A crystal with a chosen maximum zone-centre phonon frequency without LO shift among crystals of four elements

This search covers 8 crystals of four elements. The target maximum zone-centre phonon frequency without LO shift is 749 cm⁻¹, within 20 cm⁻¹. Candidates are calculated one after the other with PET-OMat-S in UPET. The candidates and their mean nearest-neighbour distance, as known from earlier calculations, are as follows.

| candidate | mean nearest-neighbour distance (Å) |
|---|---|
| MgZnAg2H6 (Fm-3m) | 1.9776 |
| NiCuAgBi (F-43m) | 2.8180 |
| Zn3Hg5Se7S (R3m) | 2.5784 |
| TiTaNb4N6 (P3m1) | 2.1816 |
| HfCrCN (P3m1) | 2.1203 |
| NaYBr2Cl2 (R3m) | 2.8517 |
| Zr2PtWSi4 (Pm) | 2.5328 |
| InCo3AgBi (P-6m2) | 2.6078 |

For crystals of four elements, earlier results link mean nearest-neighbour distance and maximum zone-centre phonon frequency without LO shift. A larger mean nearest-neighbour distance mostly comes with a lower maximum zone-centre phonon frequency without LO shift. The choice below follows this.

1. Run 1 is for InCo3AgBi. It gives 211 cm⁻¹.
2. The result is too low. Next is a crystal with a smaller mean nearest-neighbour distance: HfCrCN, with 2.1203 Å. It gives 772 cm⁻¹.
3. A linear estimate places the target near a mean nearest-neighbour distance of 2.1403 Å. The next candidate is TiTaNb4N6 (2.1816 Å), the closest of those remaining, with a result of 555 cm⁻¹.

Result: no match found. The target was 749 cm⁻¹. The search rule and the completed runs place the expected mean nearest-neighbour distance between 2.1203 Å and 2.1816 Å. None of the remaining candidates falls in that interval. Closest value: 772 cm⁻¹, for HfCrCN.